Exercise: a search through films that contain barium for a chosen ionisation energy

Which of 8 films that contain barium has an ionisation energy of 6.1 eV, within 0.2 eV? We calculate the ionisation energy with HSE06 in VASP, one candidate at a time. All calculations start from structures relaxed beforehand with r2SCAN.

The following table shows the band gap for all candidates, known from earlier calculations.

\begin{tabular}{lrrr}
\hline
candidate & crystal structure & film & band gap (eV) \\
\hline
BaCeO3(001) & Pnma & 12.4 Å & 4.05 \\
BaAgAs(11-20) & P6\_3/mmc & 4.6 Å & 1.33 \\
Ba2Si(111) & antifluorite & 9.3 Å & 0.53 \\
BaAlGeF(101) & P4/nmm & 7.7 Å & 0.36 \\
BaAgBi(11-20) & P6\_3/mmc & 9.8 Å & 0.85 \\
BaSrO2(11-20) & P-6m2 & 9.1 Å & 1.75 \\
BaNiF4(010) & Cmc2\_1 & 21.6 Å & 5.39 \\
BaCdPF(100) & P4/nmm & 8.7 Å & 1.78 \\
\hline
\end{tabular}

We pick candidates with one trend in mind. In earlier results for films that contain barium, a larger band gap mostly came with a higher ionisation energy.

1. The first candidate is Ba2Si(111), and its ionisation energy comes out as 2.2 eV.
2. Too low. Next is BaNiF4(010), whose band gap is larger, at 5.39 eV. Its result is 8.2 eV.
3. From a linear estimate based on the last two runs, the target should lie at a band gap near 3.69 eV. The closest candidate left is BaCeO3(001), with 4.05 eV. Its result is 6.1 eV.

This is within the tolerance, so this crystal is the one we were looking for.